## Finding the biaxial strain in the (001) plane that gives ZnGeN2 (P2_1/c) the band gap we want

Our goal here is a band gap of 1.49 eV for ZnGeN2 (P2_1/c), within 0.01 eV. We vary the biaxial strain in the (001) plane and calculate each setting with PBEsol in GPAW. Here the calculations cover -1.5, -0.75, 0, +0.75 and +1.5 % and no other settings.

The first run, at 0 %, gives 1.57 eV.

We're above the target, but with a single run we can't tell which direction helps. So we run at +1.5 % and get 1.49 eV.

We now hit 1.49 eV within the tolerance, which finishes the search after two runs.